# A search of bismuth-doped crystals by substitution energy

Which of 14 bismuth-doped crystals has a substitution energy of 2.583 eV, within 0.100 eV? To find out, I calculated the substitution energy for one candidate at a time. I used PBE in GPAW.

For each candidate, the distance to the site's neighbours is already known from earlier work. The table shows these values.

| candidate | crystal structure | defect | mean distance to neighbours (Å) |
|---|---|---|---|
| BeGeAs2 | R3m | Bi-doped, cell of 28 atoms | 2.763 |
| TiPtGe | half-Heusler | Bi-doped, cell of 24 atoms | 2.716 |
| Si2GeSn | P3m1 | Bi-doped, cell of 32 atoms | 2.764 |
| Si3GeC2 | I-4m2 | Bi-doped, cell of 30 atoms | 2.459 |
| PtTe2 | – | Bi-doped, sheet, cell of 36 atoms | 3.052 |
| Si3Ge5 | P-43m | Bi-doped, cell of 32 atoms | 2.732 |
| SiGeS4 | I-4 | Bi-doped, cell of 30 atoms | 2.612 |
| Ga3AlAs4 | Amm2 | Bi-doped, cell of 32 atoms | 2.680 |
| KMgAs | Pmmn | Bi-doped, −3% biaxial strain in the (100) plane, cell of 24 atoms | 2.951 |
| SiGe4C5 | Cm | Bi-doped, cell of 30 atoms | 2.297 |
| PbF2 | Pnma | Bi-doped, cell of 24 atoms | 2.421 |
| GaAs | zinc blende | Bi-doped, cell of 32 atoms | 2.691 |
| CaMgF4 | P4/mmm | Bi-doped, cell of 24 atoms | 2.492 |
| Si2Ge3SnN8 | Pm | Bi-doped, cell of 28 atoms | 2.167 |

Earlier results for bismuth-doped crystals show a trend. Those with a larger distance to the site's neighbours mostly have a lower substitution energy. We use this to guide the choice.

The search begins with Bi-doped SiGe4C5. Its substitution energy is 2.751 eV. The last result is above the target. So I looked for a larger distance to the site's neighbours. Bi-doped PbF2 has a distance to the site's neighbours of 2.421 Å and gives 2.515 eV. The result lies within the tolerance. This crystal is the answer, found after two runs.